This record follows a search for the biaxial strain in the (0001) plane that brings the density of GaBPN (P-6m2) to 3.31 g/cm³, within 0.01 g/cm³. All runs used PBE+D3(BJ) in VASP 6.6.1. Keep in mind that runs exist for -1, -0.5, 0, +0.5 and +1 % only.

We start at +0.5 %, which gives 3.35 g/cm³.

At this point the result is too high. It is known that stretching a crystal usually lowers its density. The search therefore continues with +1 %, and the value becomes 3.31 g/cm³. This meets the target within the tolerance. In total the search took two runs.